## Searching crystals that contain aluminium for a wanted maximum zone-centre phonon frequency without LO shift

Question: which of these 14 crystals that contain aluminium reaches a maximum zone-centre phonon frequency without LO shift of 635.1 cm⁻¹, within 10.0 cm⁻¹? We answer it with SevenNet-l3i5 in SevenNet, one candidate per run.

For each candidate, the mean nearest-neighbour distance is known from earlier work. Here are the values.

```json
[
  {"candidate": "Zr3Hf3AlGe (R-3)", "mean nearest-neighbour distance (Å)": 2.78},
  {"candidate": "YAl2GaO6 (R3)", "mean nearest-neighbour distance (Å)": 1.94},
  {"candidate": "ZrAl6W (P4/mmm)", "mean nearest-neighbour distance (Å)": 2.74},
  {"candidate": "CaHfAl2O6 (I-42m)", "mean nearest-neighbour distance (Å)": 1.96},
  {"candidate": "Zn4AlInO7 (P6_3/mmc)", "mean nearest-neighbour distance (Å)": 1.98},
  {"candidate": "V2ZnAl (P4/mmm)", "mean nearest-neighbour distance (Å)": 2.66},
  {"candidate": "CrAlMo (I4mm)", "mean nearest-neighbour distance (Å)": 2.61},
  {"candidate": "Al3NiCuPt (P4mm)", "mean nearest-neighbour distance (Å)": 2.57},
  {"candidate": "Al3Cu3Rh2 (P-6m2)", "mean nearest-neighbour distance (Å)": 2.48},
  {"candidate": "Al4CoCu2Rh (P4/mmm)", "mean nearest-neighbour distance (Å)": 2.54},
  {"candidate": "Al2InAsP2 (P3m1)", "mean nearest-neighbour distance (Å)": 2.45},
  {"candidate": "Sc2AlGaO6 (R3)", "mean nearest-neighbour distance (Å)": 1.97},
  {"candidate": "VAlCu4O8 (P2/m)", "mean nearest-neighbour distance (Å)": 1.90},
  {"candidate": "Al4SbAs3 (Amm2)", "mean nearest-neighbour distance (Å)": 2.52}
]
```

For crystals that contain aluminium, earlier results show that a larger mean nearest-neighbour distance mostly goes with a lower maximum zone-centre phonon frequency without LO shift. We use this to pick the next candidate.

1. For VAlCu4O8, the first candidate, the maximum zone-centre phonon frequency without LO shift is 674.7 cm⁻¹.
2. The result is too high, so we go to a larger mean nearest-neighbour distance. The next candidate is Zn4AlInO7 (mean nearest-neighbour distance 1.98 Å). We get 628.2 cm⁻¹.

So this crystal is the one we wanted. We stop.